### Tuning the mean nearest-neighbour distance of GaInP2 (P3m1) through the biaxial strain in the (0001) plane

Which biaxial strain in the (0001) plane brings the mean nearest-neighbour distance of GaInP2 (P3m1) to 2.403 Å, give or take 0.002 Å? The answer comes from PBEsol calculations in SIESTA. The data set covers -2.4, -1.2, 0, +1.2 and +2.4 % and no intermediate settings.

The first run, at 0 %, gives 2.421 Å. It is known that stretching a crystal usually moves its atoms apart. With the current value too high, the next setting is -1.2 %, and it gives 2.410 Å.

Drawing a straight line through the last two results puts the target near -2.0 %. The closest setting on offer, -2.4 %, gives 2.399 Å. No setting meets the tolerance. The target of 2.403 Å lies between the results for -2.4 % and -1.2 %, which are neighbouring settings, but neither is close enough. The closer one is -2.4 %, with 2.399 Å. A straight line between the two results reaches the target at about -2.0 %.